For AlGaIn2As4 (Pmm2) I looked for the biaxial strain in the (100) plane that gives a mean nearest-neighbour distance of 2.514 Å, accepting a deviation of up to 0.002 Å. The calculations were done with PET-MAD-S 1.6 in UPET. I can run the calculation at -2.4, -1.6, -0.8 and 0 % and at no other setting.

At -0.8 % the result is 2.504 Å. It is known that stretching a crystal usually moves its atoms apart. The value I have is too low, so I stepped to 0 % on the appropriate side and obtained 2.515 Å. The result is within tolerance of the target, so no further runs are needed. Total: two runs.